# Search among crystals that contain nitrogen for a target longitudinal speed of sound

This report tracks a search among 16 crystals that contain nitrogen for a longitudinal speed of sound of 9.36 km/s within 0.20 km/s, using PBEsol in the unnamed plane-wave code, one candidate per run. Known mean atomic masses of the candidates:

| candidate | mean atomic mass (u) |
|---|---|
| YNbN2 (P6_3/mmc) | 52 |
| HfTiN2 (P4/mmm) | 64 |
| Y2ScAlN4 (Cm) | 38 |
| LuZrN2 (R-3m) | 74 |
| Cr6Cu2CN (Fm-3m) | 47 |
| ZrSi5N8 (R-3m) | 25 |
| AlIn3P3N (P3m1) | 60 |
| Hf2TaC2N (P3m1) | 96 |
| AlGa2N3 (I-4m2) | 35 |
| TiVCN (P3m1) | 31 |
| TiTa2N3 (Amm2) | 75 |
| CuAg2Se3C3N3 (Cm) | 50 |
| NbW2CN2 (P-6m2) | 83 |
| GeSn2N4 (P2_1/m) | 52 |
| HfNb2WN4 (P-6m2) | 76 |
| Sc3GaN4 (P4/mmm) | 33 |

The choice is guided by earlier results for crystals that contain nitrogen: there, a higher mean atomic mass mostly means a lower longitudinal speed of sound. Starting with Y2ScAlN4, we obtain a longitudinal speed of sound of 7.74 km/s. Since the value is too low, we pick ZrSi5N8, whose mean atomic mass is lower at 25 u. The result is 10.66 km/s. A linear estimate from the last two results places the target near a mean atomic mass of 31 u. The closest remaining candidate is TiVCN, at 31 u, which gives 9.34 km/s. The target of 9.36 km/s is met, and the search ends with this crystal.